Calculations with HSE06, run in the unnamed code, can tell us at which strain along [111] under uniaxial stress the volume per atom of TiNiGe (half-Heusler) comes to 14.756 Å³, within a tolerance of 0.010 Å³. Only the following settings can be computed: 0, +0.8, +1.6 and +2.4 %.

At 0 %, the starting point, the result is 14.666 Å³.
With the current result too low, physics offers a clear hint: stretching a crystal usually gives it more volume. Following that hint, the search moves to +1.6 %, which gives 14.793 Å³.
Following a straight line through the latest two runs leads to roughly +1.13 %. At +0.8 %, the closest setting, the value is 14.729 Å³.
The search ends without a match. Between +0.8 % and +1.6 %, which sit next to each other among the available settings, the result passes through 14.756 Å³, but neither run lands close enough. Of the two, +0.8 % comes nearest, at 14.729 Å³. Interpolating in a straight line suggests the target would be reached at about +1.14 %.